We seek the pressure that brings the minimum direct gap of ZnSe (zinc blende) to 2.538 eV, within 0.010 eV, using G0W0@PBE calculations in VASP. The geometries used here come from a relaxation with PBEsol. Only the settings 0, 1, 2 and 3 GPa are available for calculation.

First run, at 0 GPa: 2.388 eV.

Since the first run already sat at an end of the range and came out too low, every remaining candidate lies on one side of it. Next: 1 GPa. Result: 2.462 eV.

The linear estimate is about 2.0 GPa, and the nearest setting available is 2 GPa. It gives 2.532 eV.

This is close enough to the target, and the search ends here after three runs.